**Search for an effective electron mass target among crystals that contain aluminium**

Among 12 crystals that contain aluminium, a crystal is sought whose effective electron mass is 0.136 mₑ ± 0.020 mₑ. Candidates are calculated one by one with PBEsol in VASP. The table lists the minimum direct gap of each candidate as obtained in earlier calculations.

```
candidate      structure  minimum direct gap (eV)
LaAlO3              Imma                      3.8
LaYAl2O6            Imm2                      4.1
Al2S3               R-3c                      2.7
ScAlGa2N4          P-42m                      2.9
YAl4GaN6              Cm                      2.9
KAlSnO4             P31c                      2.7
AlGa3P4              R3m                      1.7
Ba4AlGa3Si4H4       P3m1                      1.0
Al4AsP3            I-42m                      1.4
AlGa2InAs2P2          Pm                      0.9
Al7InN8             P3m1                      1.4
Al3Ga2BN6             Cm                      3.1
```

Among crystals that contain aluminium, a larger minimum direct gap has in earlier results mostly gone with a larger effective electron mass. The choice of candidates follows this rule.

The first run, on LaAlO3, yields 0.628 mₑ. The value is above the target, which calls for a smaller minimum direct gap. Ba4AlGa3Si4H4, at 1.0 eV, gives 0.296 mₑ. Too high. Next: AlGa2InAs2P2, with a smaller minimum direct gap (0.9 eV). Result: 0.080 mₑ. Search for 0.136 mₑ: closed without a match. The minimum direct gap sought lies between 0.9 eV and 1.0 eV, as inferred from the results so far and from the search rule. No remaining candidate lies in that interval. Best result: 0.080 mₑ, for AlGa2InAs2P2.